## Choosing the share of Ge replaced by Si that gives Ge (diamond) a target mean nearest-neighbour distance

We search for the share of Ge replaced by Si that gives Ge (diamond) a mean nearest-neighbour distance of 2.458 Å within 0.005 Å. The mean nearest-neighbour distance is calculated with PBEsol in VASP 6.6.1. Only the settings 0, 12.5, 50, 87.5 and 100 % are available for calculation.

The first run, at 50 %, gives 2.398 Å. The value lies too low. To find which way to go, the next run is at 12.5 %, and it gives 2.427 Å. The last step went the right way but not far enough. The next run, further on at 0 %, gives 2.456 Å. The target is met within the tolerance. The search ends with this run.